**Films that contain gallium: selection by electron affinity**

Goal: an electron affinity of 4.32 eV, within 0.07 eV, among 9 films that contain gallium. Method PBEsol, program Quantum ESPRESSO, one crystal per run.

From earlier calculations, band gap is already available for each candidate:

```
candidate         crystal structure   film  band gap (eV)
GaBN2(11-20)                    R3m  8.6 Å          2.122
Al2Ga3P5(11-20)                 R3m  5.8 Å          0.354
AlGa2In2As5(100)               Imm2  8.2 Å          0.882
GaBiO3(11-20)                   R3c  5.5 Å          2.480
AlGa4As4P(100)                I-4m2  6.0 Å          0.154
Li3AlGa2O6(010)                C2/m  8.6 Å          2.730
Li2AlGaO4(010)                 C2/m  7.1 Å          2.688
Ga3Sb2As(11-20)                P3m1  4.2 Å          1.085
Al3Ga2As3P2(100)               Imm2  4.0 Å          1.737
```

The choice of candidates relies on earlier results for films that contain gallium, in which a larger band gap has mostly come with a smaller electron affinity. The first candidate, GaBiO3(11-20), gives 2.73 eV. This is too low, so the next candidate has a smaller band gap: AlGa2In2As5(100), with 0.882 eV. It gives 4.05 eV. From the last two results, linearly, target at band gap ≈ 0.555 eV. Al2Ga3P5(11-20) comes closest with 0.354 eV and gives 5.17 eV. End of search, no crystal found. Bounds on band gap implied by the results and the guiding rule: 0.354 eV to 0.882 eV. No untried candidate lies inside these bounds. Closest: AlGa2In2As5(100) (4.05 eV).